Target: a Fermi velocity of 5.312 ×10⁵ m/s for Ti2PN (P4/mmm), within 0.020 ×10⁵ m/s, reached by adjusting the pressure. Method: LDA, in Elk 10.4.9. Structural relaxation was not part of these runs. It had been done before, with PBE. Within this protocol, a run can be made at each of 0, 3, 6, 9 and 12 GPa, and at no setting outside this list.

At 0 GPa, the starting point, the calculation gives 5.121 ×10⁵ m/s. At the outer end of the range, the first run fell short of the target. This leaves one direction open, and the protocol continues with 3 GPa. The value obtained there is 5.213 ×10⁵ m/s. A straight line through the last two runs reaches the target at about 6.2 GPa. The nearest available setting is 6 GPa, which gives 5.300 ×10⁵ m/s. That is within the tolerance, and no further run is needed.

Each run mentioned above appears once in the table below, in the order of execution.

```
pressure (GPa)  mean Fermi velocity (×10⁵ m/s)
0                                        5.121
3                                        5.213
6                                        5.300
```